The question is at which biaxial strain in the (001) plane the mean nearest-neighbour distance of TiSO5 (Pnma) reaches 1.5624 Å, within 0.0004 Å. We answer it with PET-OMAD-S calculations in UPET 0.3.1. The available runs are at -1.6, -0.8, 0, +0.8 and +1.6 % only.

The first calculation is at 0 %, and it gives 1.5631 Å.

We are too high at the moment. We know that stretching a crystal usually moves its atoms apart. That points to −0.8 %, which gives 1.5611 Å. −0.8 % and 0 % are neighbouring settings, and the target of 1.5624 Å lies between their results. Neither result is within the tolerance, though. The closer one is 0 %, at 1.5631 Å. A straight line between the two results reaches 1.5624 Å at about −0.28 %.